Target: a volume per atom of 11.898 Å³ for MgZnSn2O6 (R3), within 0.020 Å³. The biaxial strain in the (0001) plane is varied, and each run is calculated with MACE-MPA-0 in MACE. The available settings are limited to -1.5, -0.75, 0, +0.75 and +1.5 %.

The first run, at 0 %, gives 11.794 Å³. The current value is too low, and stretching a crystal usually gives it more volume. The search therefore moves to +0.75 %, which yields 11.903 Å³. This lies within the tolerance, and the search is complete.